Problem: from 14 crystals that contain strontium, find a crystal with a formation energy of −1.8621 eV/atom (tolerance 0.0900 eV/atom). The formation energy is computed with PBE in VASP for one candidate at a time. Earlier calculations have already determined the volume per atom of each candidate. These values are listed here.

| candidate | volume per atom (Å³) |
|---|---|
| SrMnBiAs (I4/mmm) | 26.7 |
| Sr2TiRuO6 (I4/m) | 12.3 |
| Ba2SrZrSn2O9 (P3m1) | 14.6 |
| Sr2TaGaO6 (C2/m) | 12.7 |
| SrIn4Co (Pmma) | 24.0 |
| SrCd2Sb2 (P-3m1) | 31.4 |
| SrAg2Au3 (Cmmm) | 22.0 |
| Sr2ZrTiO6 (Amm2) | 13.4 |
| Ba2SrCdFe2O6 (C2/m) | 15.8 |
| SrCd4PbO6 (Cmmm) | 17.1 |
| SrZnS2 (R-3m) | 21.8 |
| SrNbTlWO6 (F-43m) | 13.2 |
| BaSr2TiSn2O9 (P-3m1) | 13.6 |
| Sr2VSbO6 (P4/mmm) | 12.9 |

The choice is guided by a trend seen in earlier results for crystals that contain strontium: where the volume per atom is larger, the formation energy is mostly higher. The first candidate is Sr2TaGaO6. Its formation energy comes out as −2.7677 eV/atom. This is too low, so a crystal with a larger volume per atom is taken next: SrCd4PbO6, with 17.1 Å³. It gives −1.1016 eV/atom. A linear estimate places the target near a volume per atom of 15.1 Å³. The next candidate is Ba2SrZrSn2O9 (14.6 Å³), the closest of those remaining, with a result of −2.5635 eV/atom. Joining the last two results by a straight line gives a volume per atom of about 15.8 Å³ for the target. Among those left, Ba2SrCdFe2O6 is closest, at 15.8 Å³, and it gives −1.8405 eV/atom. This matches the target of −1.8621 eV/atom within the tolerance. The crystal sought has been found.